### Target Young's modulus in crystals that contain indium: a candidate search

Among 13 crystals that contain indium, one with a Young's modulus of 319 GPa (within 10 GPa) is sought. Candidates are calculated one after the other with MACE-MPA-0 in MACE. The following table lists the previously calculated volume per atom of each candidate.

```
candidate	structure	volume per atom (Å³)
In2NiCuAg4	Pmm2	17.2
Al2GaIn3As6	P-4m2	26.5
In5Au3Sn3Sb	Amm2	27.1
Al3InS6	R3	18.7
MgAlInO4	Imma	11.5
InAuS2	R-3m	24.8
YSc6InN8	Pmm2	12.1
AlGaIn3Sb5	Cm	33.4
ScAl2InN4	P2/m	10.4
Hf5InN6	C2/m	11.9
AlInSiGeO7	P1	11.5
MnAlIn2O6	P-3m1	11.7
In3Ag3Sb2	Pmm2	26.6
```

Earlier results for crystals that contain indium indicate that those with a larger volume per atom mostly have a lower Young's modulus, and the choice was guided by this.

Starting with Hf5InN6, a value of 260 GPa is found.

To bring the result up, ScAl2InN4 was tried, having a smaller volume per atom of 10.4 Å³. It gives 319 GPa.

The result lies within tolerance, so this is the crystal being searched for.